This page records a search among 10 crystals of three elements for an effective electron mass of 0.35 mₑ, within 0.01 mₑ. Each candidate is calculated in turn with PBE+D3(BJ) in Quantum ESPRESSO. Prior to these calculations, the structures were relaxed with PBEsol.

The band gap of each candidate, known from earlier calculations, is listed in the table below.

| candidate | structure | band gap (eV) |
|---|---|---|
| Cs2HgTe2 | Pbam | 1.8 |
| Cd3Te2Se | Imm2 | 0.6 |
| GaInO3 | R3c | 1.8 |
| MgHgS2 | P3m1 | 0.8 |
| Al5GaN6 | P31m | 3.8 |
| MgZn3O4 | Cm | 1.4 |
| Si3GeO8 | C2/m | 3.9 |
| K4HF3 | P4/mmm | 3.8 |
| ZnCdTe2 | P3m1 | 0.9 |
| MgGeO3 | C2/m | 2.9 |

Previous calculations on crystals of three elements mostly show a larger effective electron mass for those with a larger band gap. The search was guided accordingly. The search is started with GaInO3. Its effective electron mass is found to be 0.19 mₑ. The result is below the target. MgGeO3, whose band gap is larger (2.9 eV), is calculated next, and 0.35 mₑ is obtained. The search is complete at this point. The crystal sought is this one, found after two runs.